**Choosing among crystals that contain tin by formation energy**

We have 11 crystals that contain tin. We look for one with a formation energy of −2.3756 eV/atom, within 0.1000 eV/atom. Each candidate is calculated separately with PBEsol, using the unnamed code.

We start from the mean atomic mass, which is known for all candidates:

```
candidate     structure  mean atomic mass (u)
Ti3Sn             Pm-3n                  65.6
Hf3SnO8            Cmmm                  65.2
CeSnO4           P4/nmm                  53.8
InSn3             I-42d                 117.7
Cu3Ag6Pd3Sn4         Cm                 102.0
ZnSnP2            I-42d                  61.5
GeSn3             I-42d                 107.2
SrSnO3           I4/mcm                  50.9
PtSn          NiAs type                 156.9
Cu3Ag3Sn2          Pmm2                  94.0
SiGe2Sn3           P3m1                  88.2
```

For crystals that contain tin, earlier results link the two properties: a higher mean atomic mass mostly comes with a higher formation energy. This tells us which candidate to try.

The first candidate is InSn3. Its formation energy comes out as −0.0163 eV/atom.

The value is above the target. The next candidate should have a lower mean atomic mass. We take CeSnO4, whose mean atomic mass is 53.8 u. The result is −2.4370 eV/atom.

This crystal meets the target of −2.3756 eV/atom. We stop after two runs.